One candidate at a time, MACE-MPA-0 runs in MACE 0.3.16 look for a crystal among 12 crystals of space group P2/m with a formation energy of −0.81 eV/atom, within 0.07 eV/atom. From earlier calculations, the candidates have the following mean nearest-neighbour distances:

| candidate | mean nearest-neighbour distance (Å) |
|---|---|
| ScAlGa2N4 | 2.110 |
| Al8CoNi4Cu | 2.437 |
| TiTaC2 | 2.183 |
| LiZnGa2 | 2.753 |
| Ta12AlAgPt2 | 2.648 |
| ZrHfTi2N4 | 2.165 |
| ScNb3 | 2.845 |
| Ni2AgAu | 2.715 |
| HfMoTe2Se2 | 2.669 |
| TaNb7N8 | 2.175 |
| Al5Co | 2.611 |
| Mg5HgO6 | 2.128 |

For crystals of space group P2/m, earlier results suggest that the formation energy is mostly higher where the mean nearest-neighbour distance is larger, so the choice follows the mean nearest-neighbour distance.

First candidate: Ni2AgAu, with a formation energy of 0.22 eV/atom.

This is too high. The next candidate should have a smaller mean nearest-neighbour distance. Al8CoNi4Cu, at 2.437 Å, gives −0.54 eV/atom.

To come down, the next choice is TiTaC2, whose mean nearest-neighbour distance of 2.183 Å is smaller. It gives −0.83 eV/atom.

With this result the search has found its crystal, after three runs.